Which biaxial strain in the (0001) plane sets the phonon-limited hole mobility at 300 K normal to the strained plane of SnS2 (CdI2 type) to a given value

Target: phonon-limited hole mobility at 300 K normal to the strained plane of SnS2 (CdI2 type) equal to 23.4 cm²/(V s) within 1.0 cm²/(V s), varying biaxial strain in the (0001) plane. Method PBE+D3(BJ), code Quantum ESPRESSO. The mobility also draws on other calculations: HSE06 bands from VASP, and GGA electron–phonon couplings from Quantum ESPRESSO. Only -1, -0.5, 0, +0.5 and +1 % can be run, and nothing in between.

The initial calculation at 0 % gives 40.1 cm²/(V s). That is too high, and one run does not show which direction helps, so I ran +1 % as well: 53.3 cm²/(V s). Fitting a line through the last two results puts the target near -1.27 %. I ran the nearest setting, -1 %: 23.8 cm²/(V s). The target was 23.4 cm²/(V s), and this result is within the tolerance, which ends the search.